Here's the question: at which biaxial strain in its plane does the ionisation energy of WMoTe4 (single layer) reach 4.83 eV, to within 0.01 eV? We answer it with PBE+rVV10L calculations in VASP. These calculations start from structures relaxed earlier with another method, namely PBEsol. Before guessing, remember that the setting can only be -1.2, 0, +1.2 and +2.4 %, because those are the runs we are able to do.

The first run, at -1.2 %, gives 4.78 eV. Look at where we started: an end of the range, and the value was already too low. Only one direction is left, so we go to +1.2 %, which gives 4.88 eV. A straight line through the last two runs hits the target at about 0.0 %. The nearest available setting is 0 %, and there we get 4.83 eV. So we are within the tolerance of the target and can stop here.